### Adjusting the transverse strain of Li4H4SeSO10 (P1) by varying the strain along [100] under uniaxial stress

To determine the strain along [100] under uniaxial stress at which Li4H4SeSO10 (P1) attains a transverse strain of -0.13 %, within 0.02 %, a series of PBEsol calculations was carried out in VASP. Only the settings -1, -0.5, +0.5 and +1 % can be examined, as the runs are restricted to these values.

At -0.5 %, the initial run yields 0.09 %. It is known that a crystal that is stretched in one direction usually shrinks across it. As the result so far was too high, the search continued with +0.5 %, yielding -0.13 %. That result falls within the tolerance, which brought the search to an end.